Among 11 crystals of space group P3m1 that contain sulfur, a crystal with a maximum zone-centre phonon frequency without LO shift of 578.5 cm⁻¹, within 10.0 cm⁻¹, was sought. Candidates were calculated one after another using PBEsol in VASP 6.6.1. Earlier calculations had already given volume per atom for every candidate. These values are listed below.

```
candidate   volume per atom (Å³)
CdCuS2                    20.482
MgCd2TeS2                 27.076
Be2HgS3                   17.420
Mg3Se2S                   24.893
Hg4Se3S                   28.151
HgPdS2                    19.866
MgZn2Cd3S6                22.512
Cr2SeS                    21.550
BeHgS2                    19.202
ZnSiCS                    13.833
Zn4TeSe2S                 22.930
```

Among crystals of space group P3m1 that contain sulfur, a larger volume per atom had mostly gone with a lower maximum zone-centre phonon frequency without LO shift in earlier results, and the choice was guided by this. Starting with Zn4TeSe2S, the result was 315.1 cm⁻¹. To bring the value up toward the target, Be2HgS3 was taken next for its smaller volume per atom of 17.420 Å³. The result was 628.4 cm⁻¹. A straight line through the last two results put the target at a volume per atom of about 18.298 Å³. Of the remaining candidates, BeHgS2 came nearest, with 19.202 Å³, and it gave 582.3 cm⁻¹. This crystal was accepted as the one sought, which ended the search.